Which of 10 cobalt-doped crystals that contain nickel has a substitution energy of 0.207 eV, within 0.040 eV? We calculated the substitution energy one candidate at a time with PBE in VASP. From earlier calculations, the candidates have the following values of distance to the site's neighbours.

| candidate | crystal structure | defect | mean distance to neighbours (Å) |
|---|---|---|---|
| AlNiAg | I4mm | Co-doped, cell of 27 atoms | 2.410 |
| ScNiSb | half-Heusler | Co-doped, cell of 24 atoms | 2.626 |
| Y2NiPtBi2 | R3m | Co-doped, cell of 24 atoms | 2.814 |
| YNi2 | cubic Laves | Co-doped, cell of 24 atoms | 2.527 |
| FeNiB2 | Amm2 | Co-doped, cell of 24 atoms | 2.113 |
| HfNi2 | cubic Laves | Co-doped, cell of 24 atoms | 2.447 |
| Ni5Te8 | P-3m1 | Co-doped, cell of 26 atoms | 2.622 |
| Al3NiCu | P3m1 | Co-doped, cell of 30 atoms | 2.555 |
| Ni3Pt | Cu3Au type | Co-doped, cell of 32 atoms | 2.523 |
| NiSi2 | fluorite | Co-doped, cell of 24 atoms | 2.321 |

Among cobalt-doped crystals that contain nickel, a larger distance to the site's neighbours has mostly gone with a higher substitution energy in earlier results, and this guides which candidate to try. The first candidate is Co-doped ScNiSb, whose substitution energy comes out as 0.627 eV. The result exceeds the target, so the next choice was Co-doped HfNi2, with its smaller distance to the site's neighbours of 2.447 Å. It gives 0.163 eV. As this falls short of the target, we moved to Co-doped Ni3Pt, a crystal with a larger distance to the site's neighbours (2.523 Å), which gives 0.396 eV. Taken together, the results so far and the rule guiding the search place the wanted crystal at a distance to the site's neighbours between 2.447 Å and 2.523 Å, but none of the remaining untried candidates falls in that range. The closest result was that of Co-doped HfNi2, at 0.163 eV, so the search ends here after three runs without a match.